Calculations with PBEsol in VASP were used to determine at which share of Sn replaced by Si the entropy at 298 K of Sn (diamond) comes to 25.21 J/(K·mol of atoms), within 1.00 J/(K·mol of atoms). Runs are available at 0, 12.5, 62.5, 75 and 100 % and at no other settings, which means the setting in question can only be one of these.

Starting at 12.5 %, the calculation gives 41.17 J/(K·mol of atoms).
Since the value is too high and one run cannot indicate the direction, a second calculation is carried out at 0 %, with a result of 44.19 J/(K·mol of atoms).
Drawing a straight line through the two most recent points puts the target at roughly 79 %, and the run at 75 %, the nearest available setting, yields 25.50 J/(K·mol of atoms).
The result is within the tolerance of the target, which concludes the search.